# Finding a crystal with a set formation energy among crystals that contain gallium

Among 16 crystals that contain gallium, one with a formation energy of -0.7458 eV/atom is sought. The tolerance is 0.0300 eV/atom. Candidates are calculated one after another with PET-MAD-S 1.6+D3(BJ) in UPET 0.3.1.

The following table gives the volume per atom of each candidate. The values come from earlier calculations.

```
candidate            volume per atom (Å³)
ScAl2Ga3As6 (P3m1)                  23.41
Ga5InSbAs5 (P3m1)                   24.34
Ga2In3Sb5 (Cm)                      31.92
GaInAg2S4 (I-42m)                   22.56
AlGaAg2S4 (I-4)                     21.02
Al2Ga8Sb6AsP3 (P1)                  25.05
YScGaN3 (Imm2)                      11.81
Al2Ga2InAs5 (R3m)                   23.58
Ga2In4Se5S (Cm)                     27.03
Ga5Sb2P3 (R3m)                      23.13
Ga2In2TeSe3 (Pm)                    28.33
Al2Ga3Sb3As2 (Imm2)                 26.09
YAl6GaIn4N12 (P1)                   12.50
YGa2N3 (P3m1)                       13.45
AlGaIn2Sb4 (I-42m)                  31.49
GaAs (zinc blende)                  22.44
```

The choice of candidates is guided by earlier results. For crystals that contain gallium, those with a larger volume per atom mostly have a higher formation energy. The first run is for AlGaIn2Sb4. It gives -0.1959 eV/atom. Too high a value calls for a smaller volume per atom. The next candidate is AlGaAg2S4, at 21.02 Å³. The result is -0.8248 eV/atom. A linear estimate gives about 22.34 Å³ for the volume per atom. Among the remaining crystals, GaAs at 22.44 Å³ is nearest. It gives -0.4416 eV/atom. The search ends without a match. The results so far place the wanted volume per atom between 21.02 Å³ and 22.44 Å³. None of the untried candidates has a volume per atom in that range. The closest result is that of AlGaAg2S4, at -0.8248 eV/atom. The search used three runs in total.